I looked for a crystal among 11 crystals that contain tin with a maximum zone-centre phonon frequency without LO shift of 150.00 cm⁻¹, within 10.00 cm⁻¹, calculating the maximum zone-centre phonon frequency without LO shift for one candidate at a time with r2SCAN in VASP 6.6.1.

Each candidate's volume per atom was already available from earlier calculations. I list them here.

| candidate | structure | volume per atom (Å³) |
|---|---|---|
| TaSn2B | P3m1 | 20.95 |
| CaGaSnH | P3m1 | 20.31 |
| HfSnS4 | Imma | 23.42 |
| Sn3Te2Se | I4/mmm | 30.70 |
| SiSn | P-3m1 | 27.13 |
| Zr3Sn | Pm-3n | 22.37 |
| HfSnTe4 | Imma | 33.35 |
| Sn5C3 | P-43m | 20.33 |
| InSn | NiAs type | 28.99 |
| CdCu2SnS4 | I-42m | 21.21 |
| ThNiSn | half-Heusler | 23.54 |

I picked the next candidate using a trend seen in earlier results for crystals that contain tin, where those with a larger volume per atom mostly have a lower maximum zone-centre phonon frequency without LO shift. The first candidate is Zr3Sn, whose maximum zone-centre phonon frequency without LO shift comes out as 236.89 cm⁻¹. To bring the result down, I turned to ThNiSn, which has a larger volume per atom of 23.54 Å³. Its result is 153.11 cm⁻¹. The search therefore ends here, with this crystal as the one sought.